**Search over strain along [1-100] under uniaxial stress for a target volume per atom in GaFeO3 (R-3)**

At which strain along [1-100] under uniaxial stress does the volume per atom of GaFeO3 (R-3) come to 10.15 Å³, within 0.01 Å³? Calculations with PET-OMat-S in UPET give the answer. Results can be looked up for the settings -4.5, -3, -1.5 and 0 %, but not for any intermediate setting.

A first calculation at 0 % yields 10.32 Å³. The value so far is too high. Since stretching a crystal usually gives it more volume, the next run moves to −3 %, which gives 10.20 Å³. Drawing a straight line through the last two results, we expect the target at about −4.2 %. The run at −4.5 %, the nearest setting we can use, gives 10.15 Å³. This is within the tolerance, so the search stops here.